**Which of the crystals that contain tungsten has the minimum direct gap we need**

I looked for one of 9 crystals that contain tungsten with a minimum direct gap of 1.27 eV within 0.02 eV, calculating the candidates one by one with LDA (VWN) in FLEUR. I should mention that the crystal structures were relaxed beforehand with PBE+D3(BJ), not with the method used here.

We already have the mean atomic mass for all of them, as listed here.

```
candidate          mean atomic mass (u)
W4TeSe7 (P3m1)                   117.98
W3MoTe2Se6 (Pmm2)                114.71
WS2 (R3m)                         82.65
WMoSe2S2 (P3m1)                   83.64
W2Te3Se (P3m1)                   138.24
WMoTeSe3 (P3m1)                  107.38
WMoS4 (P-6m2)                     68.01
WMoSe4 (P-6m2)                    99.28
WMoO4 (Cm)                        57.30
```

Among crystals that contain tungsten, a higher mean atomic mass usually goes with a smaller minimum direct gap, at least in earlier results. That steered which candidates I picked.

For W2Te3Se, the first candidate, the minimum direct gap came out as 0.95 eV.

Being below the target, this pointed towards a lower mean atomic mass, so I took WMoTeSe3 next, with a mean atomic mass of 107.38 u, and got 0.99 eV.

With the result too low, I turned to WMoSe2S2, which has a lower mean atomic mass (83.64 u), and obtained 1.45 eV.

Going by a straight line through the last two results, the target should lie at a mean atomic mass near 92.93 u. I chose WMoSe4 (99.28 u), the closest of those not yet tried, and got 1.34 eV.

I've come to the end of the search without finding a match. Going by the results so far and the rule we've been searching by, the crystal we want should have a mean atomic mass between 99.28 u and 107.38 u, but none of the candidates I haven't yet tried falls in that range. Over four runs in all, the nearest I got was WMoSe4, at 1.34 eV.